Using PET-OMat-S in UPET, I looked for the share of C replaced by P that brings the lattice parameter a of MgAl2C2 (P-3m1) to 3.429 Å, to within 0.004 Å. Keep in mind that we can run it at 0, 8.33, 16.67 and 25 %, and at no other setting.

I started at 16.67 %, which gave 3.477 Å. That is too high, and from one run alone it isn't clear which way to go, so the second run was at 25 %. It gave 3.479 Å. That went the wrong way. The next setting was 0 %, on the other side, and it gave 3.392 Å. A straight line through the last two runs reaches the target at about 10.6 %. The nearest setting available is 8.33 %, which gave 3.429 Å. This result is close enough to 3.429 Å, so no further runs are needed. The search took four runs in total.